Which pressure gives LiICl2 (R-3m) a lattice parameter a of 6.4853 Å, within 0.0800 Å? To find out, we calculate the lattice parameter a with PBE+D3(BJ) in VASP at several settings. We can carry out runs at 0, 1.5, 3 and 4.5 GPa and at no other settings.

At 0 GPa, the starting point, the result is 6.7288 Å. So far the value is too high. Physics gives a clear hint here: pressure usually shortens the lattice parameters. Following that hint, we move to 3 GPa and obtain 6.1176 Å. A straight line through the last two runs reaches the target at about 1.2 GPa. The nearest setting available is 1.5 GPa, which gives 6.3346 Å. Linear interpolation between 0 GPa and 1.5 GPa suggests the target of 6.4853 Å would be reached at about 0.9 GPa, but that is not one of the available settings. Neither 0 GPa nor 1.5 GPa lands within the tolerance. The closer one is 1.5 GPa, which gives 6.3346 Å.